Using r2SCAN in VASP, we look for the biaxial strain in the (0001) plane that gives Ba3CaNb2O9 (P6_3/mmc) a density of 5.545 g/cm³, within 0.010 g/cm³. Calculations are available only at the following settings: -2, -1, 0, +1 and +2 %.

We begin at +1 % and obtain 5.484 g/cm³. It helps here to recall that stretching a crystal usually lowers its density. The value obtained so far is too low, so the next run uses 0 %, on the side this indicates, and yields 5.550 g/cm³. The target of 5.545 g/cm³ is thus met within the tolerance, and the search ends. For completeness, interpolation between the runs gives about +0.08 % for exactly 5.545 g/cm³.